**Searching films that contain lead for a wanted ionisation energy**

Here is the question. Which of these 13 films that contain lead has an ionisation energy of 6.0 eV, within 0.1 eV? We calculate the ionisation energy one candidate at a time, with PBEsol in VASP. Earlier calculations already give the band gap for each candidate. The table shows them.

<table>
<tr><th>candidate</th><th>crystal structure</th><th>film</th><th>band gap (eV)</th></tr>
<tr><td>Pb4TeSeS2(100)</td><td>C2/m</td><td>14.1 Å</td><td>1.1</td></tr>
<tr><td>PbI2(001)</td><td>rutile</td><td>9.5 Å</td><td>2.1</td></tr>
<tr><td>MgSnPbSe3(11-20)</td><td>P3m1</td><td>6.2 Å</td><td>0.3</td></tr>
<tr><td>BaSn2PbS4(010)</td><td>C2/m</td><td>8.4 Å</td><td>1.4</td></tr>
<tr><td>GePbSeS(100)</td><td>Pmn2_1</td><td>8.1 Å</td><td>0.9</td></tr>
<tr><td>Cd2SnPb2S5(11-20)</td><td>R3m</td><td>4.0 Å</td><td>1.9</td></tr>
<tr><td>SnPb2Te2Se(10-10)</td><td>P-3m1</td><td>15.4 Å</td><td>0.4</td></tr>
<tr><td>Pb4SeS3(10-10)</td><td>R-3m</td><td>3.6 Å</td><td>0.8</td></tr>
<tr><td>Pb4TeSe2S(100)</td><td>I4/mmm</td><td>9.2 Å</td><td>0.3</td></tr>
<tr><td>Pb2P2S7(001)</td><td>C2</td><td>21.8 Å</td><td>1.9</td></tr>
<tr><td>Li2GePbS4(100)</td><td>I-42m</td><td>13.0 Å</td><td>2.0</td></tr>
<tr><td>PbSe(110)</td><td>rock salt</td><td>13.1 Å</td><td>0.7</td></tr>
<tr><td>CaPbF4(010)</td><td>P2_1/m</td><td>3.8 Å</td><td>5.1</td></tr>
</table>

Here is a rule of thumb for films that contain lead. When the band gap is larger, the ionisation energy is mostly higher, too. Earlier results support this, and we use it to choose.

Take BaSn2PbS4(010) first. It gives 4.0 eV. That is too low. So we want a crystal whose band gap is larger. We take CaPbF4(010), with a band gap of 5.1 eV. It gives 7.1 eV. The result is too high, so the next band gap should be smaller. PbI2(001) has 2.1 eV. It gives 6.0 eV. This meets 6.0 eV within the tolerance. So the search has found its crystal.